Tuning the in-plane stress of Co2Ni2RuSi10 (R-3m) by biaxial strain in the (0001) plane

Target: in-plane stress of Co2Ni2RuSi10 (R-3m) at 4.329 GPa ± 0.400 GPa. Variable: biaxial strain in the (0001) plane. Method PBE, program VASP. Runs are available only at -2, -1, +1 and +2 %.

First run at +2 % gives 5.242 GPa.

+1 % was chosen next because more stretching needs more tensile stress and the value so far is too high. It gives 3.026 GPa. Result: no setting qualifies. Closest is +2 % with 5.242 GPa. The target of 4.329 GPa lies between the values for +1 % and +2 %, two neighbouring settings, and interpolating linearly between them places it at about +1.6 %.